At which strain along [0001] under uniaxial stress does GeSn3Se4 (R3m) reach a volume per atom of 28.45 Å³, within 0.01 Å³? We settle this with PET-MAD-S 1.6 calculations done in UPET. The calculations can be done at -0.5, 0, +0.5 and +1 % and at no other settings.

At +1 %, the starting point, the result is 28.50 Å³. Our current value was too high. Physics helps here: stretching a crystal usually gives it more volume. That fixes the side of the next setting, 0 %, and the run there gave 28.39 Å³. A linear estimate from the two most recent runs gives about +0.55 %. The nearest available setting is +0.5 %, which yields 28.45 Å³. This lies close enough to the target value of 28.45 Å³, so no further runs are needed.